A Young's modulus of 27 GPa, within 5 GPa, is sought among 11 crystals of space group R3m. Candidates are calculated one after another with MACE-MPA-0 in MACE. The table lists the candidates with their volume per atom. The values come from earlier calculations.

| candidate | volume per atom (Å³) |
|---|---|
| LuSc3AlN5 | 11.27 |
| TiTaNb2C3 | 12.34 |
| GaInP2 | 23.88 |
| Si9C5 | 12.36 |
| GaIn4Sb3As2 | 32.28 |
| Al8C4S3O | 15.10 |
| AlGaIn5N7 | 14.67 |
| Y2Pt2SbAs | 22.99 |
| Ge2Sn5Pb3 | 35.18 |
| SnPbSeS | 27.61 |
| SrEuTeSe | 33.14 |

The search was guided by earlier results for crystals of space group R3m. In these, the Young's modulus is mostly lower where the volume per atom is larger.

The first calculation, for GaIn4Sb3As2, gives 51 GPa.

The value is too high. The search moves to a larger volume per atom. Ge2Sn5Pb3, with 35.18 Å³, gives 25 GPa.

This crystal is therefore the one sought.